The task is to find, among 13 crystals of space group Pm-3m that contain phosphorus, one with a linear thermal expansion coefficient at 300 K of 11.96 ×10⁻⁶/K, to within 0.10 ×10⁻⁶/K. Each candidate needs its own PBEsol calculation in VASP.

Previous calculations supply the formation energy of all candidates, listed below.

| candidate | formation energy (eV/atom) |
|---|---|
| La4Sb3P | −1.268 |
| Sc4AsP3 | −1.502 |
| La4SbP3 | −1.411 |
| La4As3P | −1.540 |
| Zr4PN3 | −1.511 |
| La4P3Se | −1.727 |
| La4PTe3 | −1.550 |
| Sc4SbP3 | −1.299 |
| Y4As3P | −1.603 |
| La4PS3 | −2.107 |
| Sc4Sb3P | −1.030 |
| LaSc3P4 | −1.395 |
| La4PSe3 | −1.948 |

Earlier results for crystals of space group Pm-3m that contain phosphorus show that a higher formation energy mostly goes with a larger linear thermal expansion coefficient at 300 K. We use this to choose the next candidate.

1. For La4P3Se, the first candidate, you obtain 9.09 ×10⁻⁶/K.
2. Too low, so you choose La4Sb3P, whose formation energy is higher at −1.268 eV/atom. The calculation gives 11.92 ×10⁻⁶/K.

That matches the target of 11.96 ×10⁻⁶/K, and the search ends after two runs.